The task is to find one of 8 crystals of space group Cmc2_1 whose minimum direct gap is 2.3 eV, within 0.2 eV. The minimum direct gap is obtained from calculations with HSE06@PBE in GPAW 26.7.0, made for a single candidate at a time. Before these calculations were made, the structures had been relaxed with a different method, PBE+D3(BJ).

The candidates are listed below together with their mean atomic mass, which is known already.

| candidate | mean atomic mass (u) |
|---|---|
| BrF3 | 34.22 |
| SiP | 29.53 |
| In2Te5 | 123.95 |
| AsH4F | 16.33 |
| H2O | 6.00 |
| HfGeTe4 | 126.92 |
| SnO | 67.35 |
| AlHO2 | 15.00 |

Earlier results for crystals of space group Cmc2_1 show that those with a higher mean atomic mass mostly have a smaller minimum direct gap. This guides the choice among the candidates.

1. The first candidate is In2Te5, whose minimum direct gap comes out as 1.3 eV.
2. As the last result is too low, we move to BrF3, whose mean atomic mass is lower at 34.22 u, and obtain 4.0 eV.
3. To bring the result down, a crystal with a higher mean atomic mass is chosen, namely SnO at 67.35 u, and it yields 2.3 eV.

The value lies within the tolerance, so this is the crystal the search was meant to find.